The aim here is to find the thickness of a film with (10-10) faces that gives ZnSe (wurtzite) a band gap of 1.86 eV within 0.05 eV. All calculations were done with WC in GPAW 26.7.0. The crystal structures had been relaxed with PBEsol before these calculations. Only 3.4, 6.9, 10.3 and 13.8 Å can be used as settings.

At 3.4 Å, the first calculation yields 2.52 eV. First run: an extreme setting, and the value is too high. There is nothing further out in that direction, so the search moves the other way. 6.9 Å gives 1.89 eV. This falls within the tolerance, which ends the search after two runs.